**Adjusting the share of Li replaced by Na to reach a target mean nearest-neighbour distance in Li2S (antifluorite)**

For Li2S (antifluorite), a mean nearest-neighbour distance of 2.57 Å is wanted, with a tolerance of 0.02 Å. The share of Li replaced by Na is changed from run to run, and the mean nearest-neighbour distance is calculated each time with PBEsol in Quantum ESPRESSO 7.5. The choice of settings is limited, since a run can be set up only at 0, 25, 50, 87.5 and 100 %.

To begin with, a calculation is made at 0 %. It gives 2.45 Å.

The first run was made at an end of the range, and the value obtained was too low. Only the settings on one side therefore remain, so 25 % is tried next. It gives 2.57 Å.

The difference from the target, 2.57 Å, is now within the tolerance, so the search can be ended.